The biaxial strain in the (110) plane is sought at which the band gap of K3Ta2NbO9 (P4/mmm) reaches 1.506 eV, within 0.005 eV. This is answered by calculations with vdW-DF in SIESTA 5.4.2. A separate method, PBEsol, was used earlier to relax the structures. The runs are limited to -1, 0, +1 and +2 %.

A first run at +1 % gives 1.557 eV. This result is too high. To find the direction, a second run is needed. At +2 %, it gives 1.508 eV. The result is close enough to 1.506 eV, and the search is complete.